Finding the biaxial strain in the (111) plane that gives Ni (fcc) a chosen volume per atom

Calculations in MACE 0.3.16 with MACE-MPA-0 are used here. They should find the biaxial strain in the (111) plane at which Ni (fcc) reaches a volume per atom of 11.14 Å³, within 0.02 Å³. We may pick from -0.75, 0, +0.75 and +1.5 %. No other setting can be run.

First try: 0 %. This gives 10.92 Å³.

We know that stretching a crystal usually gives it more volume. The current value is too low. This points to +1.5 % as the next setting. The result is 11.14 Å³.

Close enough. The target of 11.14 Å³ is reached, and the search ends after two runs.